# Dependence of the band gap of Mg2HgSeS2 (P3m1) on share of S replaced by Te

This section determines the share of S replaced by Te required for Mg2HgSeS2 (P3m1) to reach a band gap of 0.782 eV within 0.010 eV. All runs were performed in SIESTA at the AM05 level. These calculations start from structures relaxed with a different method, PBEsol. The runs are restricted to the settings 0, 12.5, 50, 87.5 and 100 %.

Starting at 100 % gave 0.595 eV.

The first run was made at the extreme end of the available settings, and its result was too low. Only settings on one side therefore remain, and 50 % was taken next. It gave 0.787 eV.

The target of 0.782 eV is thereby met within the tolerance, and the search was stopped.